## Screening crystals of space group P4/mmm by maximum atomic spin moment

MS2 calculations in VASP are run on 9 crystals of space group P4/mmm, one at a time, until one shows a maximum atomic spin moment of 1.38 μB within 0.10 μB. The crystal structures had been relaxed with PBEsol before these calculations. Known densities of states near the Fermi level from earlier calculations, one per candidate:

| candidate | DOS within 0.2 eV of the Fermi level (states/eV per atom) |
|---|---|
| La2VNiO6 | 0.2 |
| MnGa2Co | 0.4 |
| Nd2HgSnO6 | 0.5 |
| Ba2TaFeO6 | 0.3 |
| MnFePt6 | 0.7 |
| FeNiPt2 | 0.6 |
| La2TiGaO6 | 0.3 |
| Ba2TaRuO6 | 0.2 |
| Fe5Co4Pd | 0.5 |

The choice follows a trend from earlier results for crystals of space group P4/mmm: where the density of states near the Fermi level is higher, the maximum atomic spin moment is mostly larger as well. The search starts with FeNiPt2, which yields 3.29 μB. Since the value exceeds the target, we pick Ba2TaFeO6, with a lower density of states near the Fermi level of 0.3 states/eV per atom. Its result is 2.08 μB. The result lies above the target. A crystal with a lower density of states near the Fermi level comes next, La2VNiO6 (0.2 states/eV per atom), and gives 1.42 μB. This is the crystal the search was looking for. It took three runs.